Calculations with PBEsol in Quantum ESPRESSO, one candidate at a time, should find which of 9 crystals of space group C2/m that contain platinum has a net spin moment per atom of 0.62 μB within 0.04 μB. For each candidate, the density of states near the Fermi level is already known from earlier calculations:

| candidate | DOS within 0.2 eV of the Fermi level (states/eV per atom) |
|---|---|
| CoPt | 1.038 |
| Fe2PdPt | 0.809 |
| Co2PdPt | 1.044 |
| Ni2PdPt | 1.481 |
| Co2NiPt | 1.040 |
| Ni6Pt | 1.607 |
| Co2NiPt3 | 1.074 |
| Fe4Ni3Pt | 0.599 |
| Ni5Pt | 1.601 |

Earlier results for crystals of space group C2/m that contain platinum guide the search. In these crystals, the net spin moment per atom is mostly smaller when the density of states near the Fermi level is higher.

A first calculation for Co2PdPt yields 1.08 μB.

Too high, so we pick a crystal with a higher density of states near the Fermi level, namely Ni5Pt at 1.601 states/eV per atom. It yields 0.60 μB.

That matches the target of 0.62 μB, and the search stops after two runs.